For WO3 (ReO3 type), a volume per atom of 14.06 Å³ is wanted, within 0.03 Å³. The biaxial strain in the (001) plane that gives it is found from PET-OMat-S calculations in UPET 0.3.1. Only the settings -1, -0.5, 0, +0.5 and +1 % are available for runs.

The search is started at 0 %. The result is 14.35 Å³.

The present value is too high. The side to search is set by a known relation: stretching a crystal usually gives it more volume. Accordingly -0.5 % is used. It yields 14.21 Å³.

A straight line through the last two runs reaches the target at about -1.04 %. The nearest available setting is -1 %. It gives 14.08 Å³.

The tolerance is met, so no further runs are needed.